### CoPtW2 (Pmm2): pressure needed for a chosen lattice parameter c

Target: a lattice parameter c of 4.802 Å for CoPtW2 (Pmm2), within 0.002 Å, to be reached by adjusting the pressure. Runs use optB86b-vdW in VASP 6.6.1. Calculations are available at 0, 2, 4 and 8 GPa and at no other settings.

At 0 GPa the result is 4.812 Å. Next run: 2 GPa, chosen because the value is too high and pressure usually shortens the lattice parameters. It gives 4.801 Å. This is within the tolerance, so the search ends. Between the runs, exactly 4.802 Å corresponds to about 1.82 GPa.